For AuSbSeS (Amm2), we are looking for the pressure that gives a lattice parameter c of 11.72 Å within 0.01 Å. Each run is a PBEsol calculation in VASP 6.6.1. We can carry out the calculations at 0, 0.5, 1 and 2 GPa, and at no other settings.

First up is the run at 0 GPa, which gives 11.78 Å. Our current value is too high, and pressure usually shortens the lattice parameters. That tells us which side to search, so the next setting was 1 GPa, giving 11.67 Å.

A linear estimate from the last two runs points to about 0.55 GPa. The nearest available setting is 0.5 GPa, and it gives 11.72 Å. That is within the tolerance, so the search ends here after three runs.